# Screening crystals of the WC type by elastic constant C11

The search covers 9 crystals of the WC type. Target: an elastic constant C11 of 290.0 GPa, within 10.0 GPa. Each candidate is calculated in turn, with PET-OMat-S in UPET. Earlier calculations give the mean nearest-neighbour distance of each candidate:

| candidate | mean nearest-neighbour distance (Å) |
|---|---|
| NbN | 2.25 |
| FePd | 2.67 |
| CoCu | 2.49 |
| WGe | 2.61 |
| NbCu | 2.78 |
| TaC | 2.28 |
| NiPd | 2.63 |
| VN | 2.06 |
| CoPt | 2.64 |

The choice is guided by earlier results for crystals of the WC type. There, a larger mean nearest-neighbour distance usually means a lower elastic constant C11.

First up: WGe, with a calculated elastic constant C11 of 245.3 GPa. The value lies below the target. A candidate with a smaller mean nearest-neighbour distance is needed. CoCu, at 2.49 Å, gives 290.4 GPa. This is the crystal that was looked for. The search took two runs.